The goal is a volume per atom of 23.06 Å³ for Cd5Se2S3 (Cm), within 0.20 Å³. We look for the share of Cd replaced by Zn that gives it. The runs use Stillinger-Weber in LAMMPS. Nothing between the listed points is computed. The available settings are 0, 40, 60, 80 and 100 %.

The search begins at 80 %, which gives 22.05 Å³.

We are below the target. To learn which way to move, we run at 40 %. The result is 23.92 Å³.

From a straight line through the last two runs, the target sits at roughly 58 %. Running at 60 %, the closest option, gives 22.99 Å³.

That result falls inside the tolerance. The search ends here, with three runs in total.